### Log: volume per atom of Li2CdSiS4 (I-4) as a function of strain along [001] under uniaxial stress

I am searching for the strain along [001] under uniaxial stress that brings the volume per atom of Li2CdSiS4 (I-4) to 21.41 Å³, within 0.01 Å³. Each run is a PBE calculation in SIESTA. My runs have to be done at one of -3, -2, -1 and 0 %.

Run 1 at -3 %: 21.37 Å³. Result is too low. From physics, stretching a crystal usually gives it more volume. Next I ran -2 %, and it gave 21.41 Å³. This is within tolerance, so the search ends after two runs.